This section looks for a mean nearest-neighbour distance of 2.6270 Å, to within 0.0300 Å, among 12 crystals that contain silicon. The mean nearest-neighbour distance of each candidate is computed separately with r2SCAN in VASP. The known mean atomic mass of the candidates is as follows.

```json
[
  {"candidate": "ZrHfTi2Si8 (Amm2)", "mean atomic mass (u)": 49.18},
  {"candidate": "NbW4MoSi8Ge4 (Amm2)", "mean atomic mass (u)": 79.97},
  {"candidate": "La2AlSi (Amm2)", "mean atomic mass (u)": 83.22},
  {"candidate": "Ni3PtSi8 (Pm-3m)", "mean atomic mass (u)": 49.65},
  {"candidate": "NiRu2Si6 (I4/mmm)", "mean atomic mass (u)": 47.70},
  {"candidate": "Si5Ge6Pb (P3m1)", "mean atomic mass (u)": 65.28},
  {"candidate": "LaOs2Si2 (I4/mmm)", "mean atomic mass (u)": 115.11},
  {"candidate": "Si5Ge (I-4m2)", "mean atomic mass (u)": 35.51},
  {"candidate": "MgZn2CdSi2O8 (C2/m)", "mean atomic mass (u)": 32.26},
  {"candidate": "Hf2TiSiO8 (Pm)", "mean atomic mass (u)": 46.74},
  {"candidate": "NbWSiC (R3m)", "mean atomic mass (u)": 79.21},
  {"candidate": "HfSiO4 (P-42_1m)", "mean atomic mass (u)": 45.10}
]
```

Since earlier results for crystals that contain silicon mostly pair a higher mean atomic mass with a larger mean nearest-neighbour distance, the candidates are chosen accordingly.

For the first candidate, NiRu2Si6, the mean nearest-neighbour distance comes out as 2.3810 Å.

This lies below the target. With its higher mean atomic mass of 65.28 u, Si5Ge6Pb is calculated next and gives 2.4297 Å.

The value is too low, so we turn to NbW4MoSi8Ge4, whose mean atomic mass is higher at 79.97 u. Its result is 2.6244 Å.

With a result inside the tolerance, this is the crystal sought, found after three runs.